## Dependence of the minimum direct gap of KF (rock salt) on strain along [001] under uniaxial stress

The strain along [001] under uniaxial stress at which the minimum direct gap of KF (rock salt) reaches 8.253 eV, within 0.008 eV, is sought by calculations with HSE06 in Quantum ESPRESSO. Before these calculations, the structures were relaxed with PBEsol. Runs are restricted to -2, -1, 0, +1 and +2 %.

The first run, at 0 %, gives 8.272 eV.

This is too high, and one run does not show which way to go, so a second run is made at +2 %. It gives 8.186 eV.

Since the target falls between the values at 0 % and +2 %, the next run is made at +1 %, between them. It gives 8.230 eV.

The search ends without a setting being found. The results for 0 % and +1 %, which are neighbours among the available settings, enclose 8.253 eV, yet both lie outside the tolerance. 0 % comes closest, at 8.272 eV. By linear interpolation, 8.253 eV would be reached at about +0.5 %.